Goal: a Poisson's ratio of 0.2821 for CsCl (CsCl type), within 0.0020, by varying the pressure. All runs use PET-OMAD-S in UPET. Only the settings 0, 1.5, 3, 4.5 and 6 GPa are available for runs.

Starting at 1.5 GPa, the result is 0.2646.

This is too low, and one run does not show which way to go, so a second run is made at 4.5 GPa. It gives 0.2813. Result at 4.5 GPa: 0.2813. This meets the target, and the search ends after two runs.